Locating the biaxial strain in the (0001) plane at which MoTeSe (P-3m1) reaches a set band gap

The task is to find the biaxial strain in the (0001) plane that puts the band gap of MoTeSe (P-3m1) at 0.37 eV, with a tolerance of 0.01 eV. We calculate with r2SCAN+rVV10, using VASP. The geometries come from an earlier relaxation with PBE+D3(BJ), not from the method used for the values. The available settings are 0, +1, +2 and +3 %. There are no runs at any other setting.

First run, at 0 %: 0.43 eV. Too high at an extreme setting means the search can only move one way. The next run uses +2 % and returns 0.37 eV. That is within the tolerance, so the search stops here.